Problem: 12 crystals that contain germanium are candidates for a maximum zone-centre phonon frequency without LO shift of 755.76 cm⁻¹, within 20.00 cm⁻¹. We calculate them one by one with PET-OMAD-S in UPET. From earlier calculations, the candidates have the following values of mean nearest-neighbour distance.

```
candidate          mean nearest-neighbour distance (Å)
TaSi5Ge6 (P-4m2)                                  2.41
SiGe3Sn2N8 (Cm)                                   1.95
VGe2Sb (R3m)                                      2.57
ZrSi3Ge2C2 (P3m1)                                 2.12
Nb3V3GaGe (R3)                                    2.52
Mg5Ge3H (I4/mcm)                                  2.33
GeSn4Te5 (I4)                                     2.99
GeSnPbC (P3m1)                                    2.37
Si5Ge6Sn (Pm)                                     2.41
Si3Ge4Sn2C (Imm2)                                 2.35
Si3Ge2SnC2 (P3m1)                                 2.08
BaScGeH (P-6m2)                                   2.51
```

For crystals that contain germanium, earlier results show that those with a larger mean nearest-neighbour distance mostly have a lower maximum zone-centre phonon frequency without LO shift, so the choice follows mean nearest-neighbour distance.

Candidate 1 is VGe2Sb, which gives 260.48 cm⁻¹.

Too low, so the next pick has a smaller mean nearest-neighbour distance: Si3Ge2SnC2, 2.08 Å, giving 768.98 cm⁻¹.

This is the crystal sought, found after two runs.